The question here is which of 9 crystals that contain niobium reaches a volume per atom of 15.378 Å³, give or take 0.200 Å³. We calculated the volume per atom one candidate at a time, using r2SCAN+SOC in the unnamed code.

To guide the search, the table shows the known mean atomic mass of each candidate.

| candidate | structure | mean atomic mass (u) |
|---|---|---|
| TiNb2Ru3 | P4/mmm | 89.48 |
| Zr2Nb4C3 | P-3m1 | 65.57 |
| ZrNb2CN2 | P3m1 | 52.84 |
| K2TaNbO6 | P4/mmm | 44.80 |
| TaNb5 | F-43m | 107.58 |
| HfNbN2 | Pmm2 | 74.85 |
| Hf2NbN | Cmmm | 115.97 |
| TaNb2Ge6 | C222 | 89.17 |
| Nb2V2CN3 | P3m1 | 42.72 |

Earlier results for crystals that contain niobium show that those with a higher mean atomic mass mostly have a larger volume per atom. We used this to guide which candidate to try.

We started with TaNb5, which gives 18.615 Å³. The result is too high. HfNbN2, with a mean atomic mass of 74.85 u, is a candidate with a lower mean atomic mass, and it gives 11.349 Å³. The linear estimate from the last two results is a mean atomic mass of about 93.00 u. We chose TiNb2Ru3, the nearest of those left at 89.48 u, and got 15.294 Å³. So this is the crystal we were looking for.